### Which of the crystals of space group Pa-3 has the desired maximum zone-centre phonon frequency without LO shift?

Here, 11 crystals of space group Pa-3 are candidates for a maximum zone-centre phonon frequency without LO shift of 202.72 cm⁻¹, with a tolerance of 9.00 cm⁻¹. Their maximum zone-centre phonon frequencies without LO shift are calculated singly with PET-OMAD-S, run in UPET, until one fits. Each candidate's bulk modulus is known from earlier work of this kind and is shown in the following table.

```
candidate,bulk modulus (GPa)
PtAs2,142.62
RhSe2,125.35
NiAs2,122.36
OsTe2,132.50
SiSb2,60.88
RuSe2,144.02
RhTe2,107.04
GaAs,60.01
RuS2,172.51
SnO2,202.82
RuTe2,111.19
```

The choice of candidates is guided by a trend seen in earlier results for crystals of space group Pa-3, in which a higher bulk modulus is mostly accompanied by a higher maximum zone-centre phonon frequency without LO shift. The first candidate is RuTe2, whose maximum zone-centre phonon frequency without LO shift comes out as 224.32 cm⁻¹. Too high, then. Moving to a lower bulk modulus leads to RhTe2 (107.04 GPa), for which the calculation returns 197.76 cm⁻¹. This crystal fulfils the requirement, and no further candidates need to be examined.